**Which of the crystals that contain aluminium has the wanted formation energy**

The target is a formation energy of -2.782 eV/atom, within 0.100 eV/atom. The candidates are 11 crystals that contain aluminium. They are calculated one after the other with SevenNet-0 in SevenNet 0.13.0.

We start from earlier calculations of the volume per atom. The table gives it for every candidate.

```
candidate           volume per atom (Å³)
ScAl4GaN6 (P3m1)                    11.4
TiAl2Co (I4/mmm)                    14.0
BaZrAl2O6 (P4/mmm)                  10.9
Hf2AlCu (P3m1)                      18.5
Al3GaO6 (R3)                         9.1
MgAl2O4 (R3m)                        9.7
ScAl3O6 (R-3)                        9.5
LaTa2AlO8 (C2)                      13.7
Al2GaCo2 (P3m1)                     13.5
AlTlAsP (P3m1)                      26.2
AlGa3P4 (R3m)                       20.9
```

Among crystals that contain aluminium, those with a larger volume per atom mostly have a higher formation energy. We use this trend to choose the next candidate.

1. For the first candidate, MgAl2O4, the formation energy is -2.965 eV/atom.
2. Below target. We move to a larger volume per atom and calculate BaZrAl2O6, at 10.9 Å³. This gives -2.868 eV/atom.

This crystal is the one we were looking for. The search ends after two runs.